### Finding the number of layers that gives CdCl2 (R-3m) a chosen band gap

This section determines the number of layers that brings the band gap of CdCl2 (R-3m) to 3.75 eV within 0.02 eV. The calculations use LDA in FLEUR. Before these calculations, we relax the crystal structures with r2SCAN+D3(BJ). The setting must come from the list 1, 2, 3 and 5 layers, as these are the only values at which a run is possible.

A first calculation at 5 layers returns 3.28 eV. An extreme setting starts the search, and its result falls short of the target. This leaves candidates on one side only. Among them, 3 layers comes next and gives 3.40 eV. The previous step moves toward the target but stops short of it. A run further on, at 2 layers, returns 3.50 eV. The last step goes the right way but not far enough, so we move on to 1 layer. It gives 3.74 eV. The result is close enough to the target of 3.75 eV, so no further run is needed.